A search among crystals of space group P3m1 that contain sulfur for a given minimum optical phonon frequency

Which of 10 crystals of space group P3m1 that contain sulfur has a minimum optical phonon frequency of 37 cm⁻¹, within 1 cm⁻¹? The minimum optical phonon frequency is calculated for one candidate at a time with PBE+D3(BJ) in SIESTA 5.4.2. The table below gives the mean nearest-neighbour distance of each candidate, taken from earlier calculations.

```
candidate,mean nearest-neighbour distance (Å)
MgCdTeS,2.56
Zn4SeS3,2.34
MgZn3Te2S2,2.49
ZnHgSeS,2.44
ZnCdSeS,2.47
Zn2SeS,2.38
Cd4SeS3,2.54
ZnHgS2,2.40
Cd2SeS,2.58
Cd2HgSeS2,2.57
```

The candidates are crystals of space group P3m1 that contain sulfur. In earlier results for such crystals, a larger mean nearest-neighbour distance mostly went with a lower minimum optical phonon frequency. This rule guides the search.

1. The first candidate is ZnHgSeS. Its minimum optical phonon frequency comes out at 28 cm⁻¹.
2. Since this falls short of the target, the search moves to a smaller mean nearest-neighbour distance. Zn2SeS has 2.38 Å and gives 48 cm⁻¹.
3. A linear estimate from the last two results gives a mean nearest-neighbour distance of about 2.41 Å. The nearest remaining candidate is ZnHgS2, with 2.40 Å. Its result is 37 cm⁻¹.

This meets the target. ZnHgS2 has 37 cm⁻¹, against 37 cm⁻¹.